Looking among crystals that contain zinc for a given minimum direct gap

Among 14 crystals that contain zinc, I want the one whose minimum direct gap comes to 0.518 eV within 0.090 eV. The minimum direct gap is calculated with LDA in SIESTA, candidate by candidate. The mean atomic mass of each candidate, known before the search:

\begin{tabular}{lrr}
\hline
candidate & structure & mean atomic mass (u) \\
\hline
ZnSnP2 & I-42d & 61.51 \\
ZnCd3Te4 & P-43m & 114.13 \\
Cu2ZnSnS4 & Pmn2\_1 & 54.93 \\
ZnGeO3 & R-3c & 37.20 \\
Zn6TeS5 & P31m & 56.68 \\
Zn2GaAgTe4 & I-42m & 102.34 \\
Zn2Cd2TeSeS2 & Amm2 & 78.28 \\
Mg7ZnTe2Se6 & Amm2 & 60.28 \\
CdZnS2 & P6\_3mc & 60.48 \\
Zn4Te2SeS & P3m1 & 78.47 \\
Zn4SiGeO8 & I-4 & 35.02 \\
ZnCO3 & R-3c & 25.08 \\
Zn6Te5Se & P31m & 92.44 \\
ScZnGaO4 & R3m & 34.87 \\
\hline
\end{tabular}

Earlier results for crystals that contain zinc show that those with a higher mean atomic mass mostly have a smaller minimum direct gap. I use this to choose the next candidate.

First candidate: Zn6TeS5. Its minimum direct gap comes out as 1.922 eV. Since the value is too high, I pick Zn4Te2SeS, whose mean atomic mass is higher at 78.47 u. Result: 0.475 eV. That is the one. I stop here.